**Which biaxial strain in the (0001) plane gives W3MoS8 (P-6m2) the band gap we want?**

For W3MoS8 (P-6m2), which biaxial strain in the (0001) plane gives a band gap of 0.398 eV, within 0.020 eV? I find out by running GFN1-xTB calculations in tblite 0.8.0. For this exercise, runs are possible at 0, +0.75, +1.5 and +2.25 % only.

The first calculation is at 0 %. It gives 0.815 eV. Because the first setting was already the last one available in its direction, a value that is too high leaves me with one side to search. I pick +0.75 % and obtain 0.659 eV. According to a linear estimate from the last two runs, about +2.00 % should hit the target. The nearest available choice is +2.25 %. It yields 0.384 eV. That is close enough to 0.398 eV, and the search ends.